This section looks among 13 films that contain gallium for one whose ionisation energy lies within 0.06 eV of 5.91 eV. Each candidate was calculated in turn with r2SCAN in VASP 6.6.1. I list below the band gap of the candidates, as known from earlier calculations.

```
candidate          crystal structure    film  band gap (eV)
Ga3In2SbAs4(100)               I-4m2   4.2 Å            0.9
MgGa2SiN4(100)                 I-42m  11.4 Å            0.4
AlGaInAs3(11-20)                P3m1   4.1 Å            2.0
Ga2AsN(100)                   Pmn2_1   7.1 Å            1.6
LiGaSe2(110)                   I-42d   4.2 Å            3.0
AlGa4InN6(010)                    Cm   4.9 Å            1.6
GaHgSbTe(11-20)                  R3m  11.1 Å            0.9
GaIn2Sb2As(11-20)               P3m1   8.8 Å            1.0
Ga2InSb3(010)                   Imm2  13.5 Å            0.7
Al2Ga3As5(100)                 I-4m2   4.0 Å            2.0
Ga6SbAs5(10-10)                 P31m  12.1 Å            1.3
GaIn2AsP2(010)                  Imm2  12.3 Å            1.3
AlGa2N3(100)                    Imm2   9.5 Å            2.4
```

The choice was guided by earlier results for films that contain gallium, in which a larger band gap mostly came with a higher ionisation energy.

A first calculation for Ga2InSb3(010) gave 4.70 eV.

The value was too low. AlGa2N3(100) has a larger band gap (2.4 eV) and gave 5.92 eV.

The calculation for AlGa2N3(100) gave 5.92 eV, which meets the target of 5.91 eV.